Search for a specific mean nearest-neighbour distance among crystals that contain aluminium

Among 10 crystals that contain aluminium, I looked for one with a mean nearest-neighbour distance of 2.10 Å (within 0.03 Å), calculating candidates one by one with MACE-MPA-0 in MACE.

The mean atomic mass is already known for all candidates:

```
candidate,structure,mean atomic mass (u)
Ga3AlN4,Pmc2_1,36.5
ScAlN2,C2/m,25.0
Al4FeHgSe8,F-43m,71.2
AlIr,CsCl type,109.6
Al3Sb2P,Cmc2_1,59.2
Sc3AlN4,P2/c,27.2
ZrTaAlC,P3m1,77.8
Sc2AlGaO6,R3,28.3
CaTiAl2O6,P4/mmm,23.8
Al3Ge2,P4/mbm,45.2
```

As a guide, earlier results for crystals that contain aluminium suggest that a higher mean atomic mass usually goes with a larger mean nearest-neighbour distance, and candidates are chosen on that basis.

1. The calculation for AlIr, the first candidate, gives 2.61 Å.
2. Since the result is above the target, I chose a crystal with a lower mean atomic mass, namely Al3Sb2P (59.2 u), which gave 2.48 Å.
3. That is too high, so the next candidate should have a lower mean atomic mass: ScAlN2, at 25.0 u. It gave 2.10 Å.

The search ends with ScAlN2, whose result of 2.10 Å meets the target.